### Finding the biaxial strain in the (0001) plane that gives LaPt3B (P6/mmm) a chosen mean nearest-neighbour distance

Which biaxial strain in the (0001) plane gives LaPt3B (P6/mmm) a mean nearest-neighbour distance of 2.4228 Å? A result within 0.0006 Å counts as a hit. Runs are made with r2SCAN in VASP 6.6.1. Only a fixed set of settings is available. These are -1.6, -0.8, 0, +0.8 and +1.6 %.

The first setting tried is 0 %. It yields 2.4264 Å. The last result was too high. The next step follows from the fact that stretching a crystal usually moves its atoms apart. We therefore try -1.6 %. The run gives 2.4196 Å. A straight line through the last two runs reaches the target at about -0.85 %. The nearest available setting is -0.8 %. It gives 2.4230 Å. The value lies within the tolerance. We stop after three runs.